This search uses PET-OMAD-S in UPET 0.3.1 to find the pressure at which SiGe (zinc blende) reaches a bulk modulus of 103.95 GPa within 1.00 GPa. Runs were not possible at arbitrary settings. We could use 0, 1.5, 3, 4.5 and 6 GPa and no others.

At 1.5 GPa, the starting point, the calculation yields 83.44 GPa. The value is below the target. With only one point we cannot yet say in which direction to move, so we try 0 GPa next and get 76.62 GPa. Drawing a straight line through the last two results, we expect the target near 6.0 GPa. We take the closest setting we can, 6 GPa, and get 103.44 GPa. This meets the target within the tolerance, and the search stops here. All together, three runs were made.